This search aimed to find the biaxial strain in the (100) plane that brings the density of BaTiO3 (P4mm) to 6.165 g/cm³, within 0.008 g/cm³. All runs used WC in SIESTA 5.4.2. Only the settings -1, -0.5, 0, +0.5 and +1 % were available for the runs.

A first run was made at 0 % and gave 6.085 g/cm³. Because stretching a crystal usually lowers its density and the last result was too low, the next setting followed directly: −0.5 %. Its run gave 6.124 g/cm³. The last two runs, joined by a straight line, pointed to about −1.03 %. The next run was at −1 %, the nearest available setting, and gave 6.164 g/cm³. This was within the tolerance, so the search ended after three runs.